The density of GaAlN2 (Cm) as a function of biaxial strain in the (100) plane

Calculations with CHGNet 0.3.0, run in the chgnet package, are used to locate the biaxial strain in the (100) plane at which the density of GaAlN2 (Cm) comes to 4.781 g/cm³, with a tolerance of 0.010 g/cm³. Calculations are available at -3.6, -2.4, -1.2 and 0 % and at no other settings.

The first run, at 0 %, gives 4.644 g/cm³.
It is known that stretching a crystal usually lowers its density. Given a value that is too low, the search turns to −2.4 %, where the result is 4.779 g/cm³.
Since this falls within the tolerance, the search is complete.